## Among crystals that contain silicon, a crystal with the wanted Debye temperature

We want to find which of 15 crystals that contain silicon has a Debye temperature of 363.68 K, within 20.00 K. We calculate the Debye temperature for one candidate at a time with PBEsol in the unnamed code.

We already know the mean atomic mass of all candidates, as the following table shows.

```
candidate,structure,mean atomic mass (u)
VMo4Si2Ge,I4/mcm,70
Zr3MoSi2,Fmm2,71
WMoSi2Ge2,P4mm,80
VCo2WSi2,Pmc2_1,68
YTaSi2O8,I-4m2,38
TaSi2,P6_222,79
W2SiC,P-6m2,102
Zr3Mn3Ir3SiGe2,Imm2,99
Si2Sn,Cm,58
Mg4HfSiO8,F-43m,31
CrSi2,P6_422,36
SiGeSn2O8,C2,39
Sr2SiO4,I4/mmm,38
Nb4Si2CN,P-3m1,57
SiC,C2/m,20
```

Earlier results for crystals that contain silicon show that those with a higher mean atomic mass mostly have a lower Debye temperature. I use this to guide the choice.

The search opens with VCo2WSi2, which gives 540.43 K. Because the result is too high, we move to a higher mean atomic mass and choose Zr3Mn3Ir3SiGe2 (99 u). Its result is 363.91 K. The result falls within the tolerance, so this is the crystal the search is after.